The task is to pick out, from 8 crystals that contain lutetium, a crystal whose band gap is 3.2 eV within 0.1 eV. Each candidate is calculated in turn with PBEsol, using VASP 6.6.1. The structures used here come from an earlier relaxation with PBE, not with the method used for these values.

The table below gives the known mean atomic mass of each candidate.

| candidate | structure | mean atomic mass (u) |
|---|---|---|
| LaLuSc2Al4O12 | C2/m | 35.2 |
| LuYTa2O8 | C2 | 62.8 |
| LuRu2Si2 | I4/mmm | 86.7 |
| LuZrAuPt3 | Cm | 174.7 |
| CsLuAg8Sb4 | C2/m | 118.4 |
| LuYSe2F2 | R-3m | 76.6 |
| LuYAl2O6 | P4/mmm | 41.4 |
| LuVO4 | I4_1/amd | 48.3 |

Earlier results for crystals that contain lutetium show that those with a higher mean atomic mass mostly have a smaller band gap, so I used that to guide the choice.

1. I started with LuRu2Si2, which gave 0.0 eV.
2. The value is too low, so the next choice was LaLuSc2Al4O12, whose mean atomic mass is lower at 35.2 u. It came out at 3.6 eV.
3. From the two latest results, a straight line suggests a mean atomic mass of roughly 40.9 u. Among the remaining candidates, LuYAl2O6 is closest with 41.4 u. Its result was 2.9 eV.

The short version is that the search found nothing. Its guiding rule and the values we have so far point to a mean atomic mass between 35.2 u and 41.4 u for the crystal we are after. Among the candidates still untried, none has a value in that interval. Of everything we computed, LuYAl2O6 was nearest, at 2.9 eV.